The aim is to find the biaxial strain in the (001) plane at which the density of states near the Fermi level of V6PdPt (P4/mmm) reaches 1.21 states/eV per atom, within 0.01 states/eV per atom. This is determined by calculations with PBE in CP2K. No settings other than -1, -0.5, 0, +0.5 and +1 % are accessible to calculation.

The initial run is made at 0 % and gives 1.27 states/eV per atom.

With the value too high and the trend unknown, the next run is placed at −1 %, giving 1.21 states/eV per atom. As this is within the tolerance of the target value, no further runs were made. The search required two runs.